Calculations with PBEsol in VASP 6.6.1 are used to find the biaxial strain in the (010) plane at which the strain normal to the plane of BaCaTi2O6 (Amm2) equals -1.08 % within 0.10 %. Only the settings -3, -1.5, +1.5 and +3 % are available for calculation, and no values in between can be run.

First, +1.5 %: the run gives -0.77 %.

It is known that a crystal that is stretched in a plane usually gets thinner across it. Because the current value is too high, the next run used +3 % and obtained -1.45 %. Between the adjacent settings +1.5 % and +3 % the result crosses -1.08 %, but neither lands within the tolerance, so no available setting fits. The nearest result is -0.77 %, from +1.5 %. A straight line through both results meets the target at roughly +2.2 %.